Selecting among crystals of space group Cmc2_1 by minimum direct gap

The aim here is to find which of 11 crystals of space group Cmc2_1 has a minimum direct gap of 1.8 eV within 0.1 eV, calculating the minimum direct gap with r2SCAN in GPAW for one candidate at a time.

For each candidate, the formation energy is already known from previous calculations and is shown below.

```
candidate  formation energy (eV/atom)
ScTaO4                         −3.335
TiSiO4                         −3.033
Zn2CdSe3                       −0.816
B3P2N                          −0.337
Zn2CdTe3                       −0.563
RbKTe3                         −0.865
Zn3SO2                         −1.379
Cd3SeS2                        −0.798
Zn3Te2S                        −0.686
RbKSe3                         −0.960
Zn2CdS3                        −0.942
```

Since earlier results for crystals of space group Cmc2_1 mostly pair a higher formation energy with a smaller minimum direct gap, candidates were chosen with this in mind. Cd3SeS2 is taken first, and its minimum direct gap comes to 1.4 eV. To raise the value, the search moves to a lower formation energy and takes RbKSe3 (−0.960 eV/atom), which gives 1.1 eV. Against the expected trend, the result for RbKSe3 lies further from the target, a sign that more than the formation energy matters. The search proceeds. Being too low, the result leads to Zn3SO2, a candidate with a lower formation energy of −1.379 eV/atom. Its calculation gives 1.8 eV. This is the crystal the search was looking for, so no further candidates were examined.